We look for the pressure at which the band gap of Si2CO6 (C222) reaches 7.94 eV, within 0.01 eV, using HSE06@PBE in GPAW 26.7.0. Before these calculations, the crystal structures were relaxed with PBEsol. The available settings are 0, 2.5, 5 and 7.5 GPa, and runs are limited to these.

The first run, at 2.5 GPa, gives 7.96 eV.

This lies above the target. A second run at 0 GPa sets the direction and gives 7.90 eV. No setting reaches the target. 0 GPa and 2.5 GPa are neighbours, and 7.94 eV lies between their results, yet neither falls within the tolerance. The closest is 2.5 GPa, with 7.96 eV, and a straight line between the two results meets the target at about 1.7 GPa.